The task is to tune the strain along [0001] under uniaxial stress for NbC (WC type) until its volume per atom is 11.49 Å³, give or take 0.01 Å³. Each run is an r2SCAN calculation in GPAW. The available settings are -1.6, -0.8, 0, +0.8 and +1.6 %. No other values can be run.

The first run is at 0 %. It gives 11.56 Å³.

So far the value is too high. Physics helps here: stretching a crystal usually gives it more volume. The next run therefore uses −1.6 % and gives 11.45 Å³.

Draw a straight line through the last two points. It hits the target near −1.02 %. The next run is at −0.8 % and gives 11.51 Å³.

The search ends without a match. The target of 11.49 Å³ falls between the results for −1.6 % and −0.8 %. These are neighbouring settings, but both miss the tolerance. We report −0.8 %, which gives 11.51 Å³. Linear interpolation puts the target near −1.07 %.